Search among 11 yttrium-doped crystals that contain oxygen for a change in volume per atom of 3.33 %, tolerance 0.20 %. Method: r2SCAN in VASP, one candidate per run. Earlier runs already give the distance to the site's neighbours for all candidates. See the table.

```
candidate   crystal structure                     defect  mean distance to neighbours (Å)
LaNbO4                   C2/c  Y-doped, cell of 24 atoms                             2.40
MgZn2O3                  P3m1  Y-doped, cell of 36 atoms                             2.16
MgO2                     Pa-3  Y-doped, cell of 48 atoms                             2.24
MgZnO2                     Cm  Y-doped, cell of 36 atoms                             2.14
ZrHfO4                     Pc  Y-doped, cell of 24 atoms                             2.27
LaCeO2                   R-3m  Y-doped, cell of 28 atoms                             2.38
SrTiO3       cubic perovskite  Y-doped, cell of 40 atoms                             2.68
LaB3O6                   C2/c  Y-doped, cell of 40 atoms                             2.54
BaSrHfTiO6              F-43m  Y-doped, cell of 40 atoms                             2.74
ZrTiO4                   P2/c  Y-doped, cell of 24 atoms                             2.33
LaTiNO2            I2_12_12_1  Y-doped, cell of 30 atoms                             2.37
```

Earlier results for yttrium-doped crystals that contain oxygen show that a larger distance to the site's neighbours mostly goes with a smaller change in volume per atom. This guides the choice. The first run is on Y-doped ZrHfO4. It gives 2.33 %. Too low. Next is a crystal with a smaller distance to the site's neighbours: Y-doped MgZn2O3, at 2.16 Å. It gives 3.28 %. This is the crystal that was looked for. The search ends after two runs.